Goal: find the strain along [010] under uniaxial stress at which the uniaxial stress of CuAg5Sn2 (Pm) is -0.848 GPa, give or take 0.200 GPa. The calculations are done with r2SCAN in the unnamed code. Runs can only be done at the following settings: -2, -1, +1 and +2 %.

We start at +1 % and get 0.714 GPa. Running -1 % next gives -0.914 GPa. The choice of side comes from the fact that more stretching needs more tensile stress, and the value before it was too high. With -0.914 GPa at -1 %, we are within range of -0.848 GPa. The search needed two runs.